**Reaching a chosen minimum direct gap in ZnCd3Se4 (P3m1) by adjusting the thickness of a film with (11-20) faces**

The target is a minimum direct gap of 1.651 eV (within 0.040 eV) for ZnCd3Se4 (P3m1). Calculations with PBEsol in VASP locate the required thickness of a film with (11-20) faces. The accessible settings are limited to 4.2, 6.3, 8.4 and 10.5 Å.

Initially, at 10.5 Å, the value is 1.455 eV.

With the first run at an extreme setting falling short of the target, the search continues only toward the remaining side. At 6.3 Å, the value is 1.846 eV.

The results at 6.3 Å and 10.5 Å bracket the target. At 8.4 Å, between them, the value is 1.656 eV.

This value is within the tolerance, and the search stops here after three runs.